We ask which of 11 crystals of space group R3 has a formation energy of -2.1336 eV/atom, within 0.1000 eV/atom. We compute the formation energy for one candidate at a time with PBE in Quantum ESPRESSO. The following table lists the volume per atom of every candidate from earlier calculations.

```json
[
  {"candidate": "Ge3Sn3P8", "volume per atom (Å³)": 23.010},
  {"candidate": "TiV2RuO6", "volume per atom (Å³)": 10.297},
  {"candidate": "Ba3Al3Si2GeH3", "volume per atom (Å³)": 21.398},
  {"candidate": "ScAlBi2O6", "volume per atom (Å³)": 12.752},
  {"candidate": "Sc2AlGaS6", "volume per atom (Å³)": 19.784},
  {"candidate": "NaLiTa2Se6", "volume per atom (Å³)": 23.674},
  {"candidate": "Li2HfWO6", "volume per atom (Å³)": 10.940},
  {"candidate": "Si3Ge", "volume per atom (Å³)": 21.149},
  {"candidate": "GaIn3Se6", "volume per atom (Å³)": 25.548},
  {"candidate": "Al3BiO6", "volume per atom (Å³)": 10.331},
  {"candidate": "Li2HfWSe6", "volume per atom (Å³)": 22.504}
]
```

Among crystals of space group R3, those with a larger volume per atom mostly have a higher formation energy, according to earlier results. The search uses this trend. Al3BiO6 is calculated first. The result is -2.3790 eV/atom. The value lies below the target, so we move to a larger volume per atom. Li2HfWO6 has 10.940 Å³ and gives -2.5961 eV/atom. Against the rule of thumb, Li2HfWO6 increases the distance to the target. The volume per atom is thus not all that counts. Since the value is below the target, we try ScAlBi2O6, with a larger volume per atom of 12.752 Å³. This gives -2.1936 eV/atom. It matches -2.1336 eV/atom within the tolerance. The search ends after three runs.